At what share of Pd replaced by Ag does the lattice parameter b of PdAsP (Cc) reach 5.99 Å, within 0.01 Å? Calculations with LDA in the unnamed code are used to answer this. Calculations are available only at 0, 8.33, 12.5 and 25 %.

The search begins at 12.5 %, with a result of 6.03 Å.

The value is above the target. Since a single run gives no direction, a second run follows at 0 %, with 5.99 Å. The target value 5.99 Å is reached within the tolerance, which ends the search.